Among 13 crystals that contain manganese, we look for one with a maximum zone-centre phonon frequency without LO shift of 221 cm⁻¹, within 20 cm⁻¹, calculating each candidate separately with PET-OMat-S in UPET 0.3.1.

The table lists the volume per atom of each candidate, taken from earlier calculations.

```
candidate    structure  volume per atom (Å³)
MnCr2Co           P3m1                  11.2
Mn2Al6Cu3Re       C2/m                  13.6
La2MnFeO6        Fm-3m                  12.1
Mn2Fe5Pt          Amm2                  12.0
Sr2MnCrO6       P4/mmm                  11.6
MnGaPtOs         F-43m                  14.4
Mn3Cu3AsP2       P-62m                  13.3
MnFeNiPd          Pmmm                  13.0
MnPt4           I4/mmm                  15.2
MnFeCoNi          Pmm2                  10.7
MnCuB8            C2/m                   7.8
MnCuPt            P3m1                  14.1
MnRh         CsCl type                  13.9
```

Among crystals that contain manganese, a larger volume per atom mostly goes with a lower maximum zone-centre phonon frequency without LO shift, according to earlier results. The search uses this to choose the next candidate.

For MnCuPt, the first candidate, the calculated maximum zone-centre phonon frequency without LO shift is 251 cm⁻¹. To bring the value down, the search moves to a larger volume per atom. With 14.4 Å³, MnGaPtOs is chosen, and it gives 225 cm⁻¹. This crystal is the one that was looked for, and the search ends here.